The question is this. At what pressure does the lattice parameter c of Sc5In2N7 (I4/mmm) reach 31.797 Å, within 0.030 Å? We answer it with PET-OMat-S calculations in UPET. Bear in mind that the runs are limited to 0, 3, 6 and 9 GPa.

A first calculation at 0 GPa gives 32.165 Å. So far the value is too high. Since pressure usually shortens the lattice parameters, the search moves to 6 GPa. The result is 31.807 Å. This is within the tolerance, so the search ends.